Search over pressure for a chosen minimum direct gap in RuC3Br2O3 (C2/m)

Runs with HSE06+D3 in VASP 6.6.1 are used to locate the pressure at which the minimum direct gap of RuC3Br2O3 (C2/m) equals 3.59 eV, within 0.01 eV. Settings that can be run are limited to 0, 2, 4 and 8 GPa.

At 2 GPa the first run gives 3.51 eV.

Below target. To find the direction, a second run at 0 GPa: 3.59 eV. The target was 3.59 eV, and this result is within tolerance. Done.